Which of 9 crystals that contain tellurium has a Fermi velocity of 7.858 ×10⁵ m/s, within 0.200 ×10⁵ m/s? The Fermi velocity is calculated for one candidate at a time, with PBE in VASP 6.6.1. Geometry relaxation was done separately, using PBEsol.

Candidates and their known mean atomic mass:

| candidate | mean atomic mass (u) |
|---|---|
| ZnCdTe2 (R-3m) | 108.25 |
| CdCoTe2 (R3m) | 106.64 |
| CrCdTeS (P3m1) | 81.02 |
| Hg2TeS (P4/mmm) | 140.21 |
| KVTe2 (R3m) | 86.31 |
| ScTe (NiAs type) | 86.28 |
| SbTe3 (R3m) | 126.14 |
| InTe (rock salt) | 121.21 |
| Hg2TeS (R-3m) | 140.21 |

Among crystals that contain tellurium, a higher mean atomic mass mostly goes with a higher Fermi velocity. This is known from earlier results. The search uses it to pick candidates.

ZnCdTe2 is calculated first. It gives 5.780 ×10⁵ m/s. The result is below the target. SbTe3 has a higher mean atomic mass (126.14 u) and is tried next. It gives 7.817 ×10⁵ m/s. The target was 7.858 ×10⁵ m/s. This crystal meets it. No further candidates are needed.